Tuning the electron affinity of Al2O3 (R-3c) through the thickness of a film with (0001) faces

At which thickness of a film with (0001) faces does the electron affinity of Al2O3 (R-3c) come to 1.74 eV, within 0.01 eV? Calculations with PBE in Quantum ESPRESSO answer this. Before these calculations, the crystal structures had been relaxed with PBEsol. No values are stored for settings other than 6.5, 8.7, 10.8 and 13 Å.

The search opens with a run at 13 Å, which gives 1.65 eV. A first run at the edge of the range gave a value that was too low. Because settings remain on one side only, 10.8 Å is tried next. It gives 1.69 eV. Since the direction was right but the step too small, 6.5 Å comes next, with 1.89 eV. Results at 6.5 Å and 10.8 Å lie on either side of the target, so 8.7 Å, lying between them, is next. It gives 1.74 eV. Since this lies within the tolerance of the target, no further runs are needed.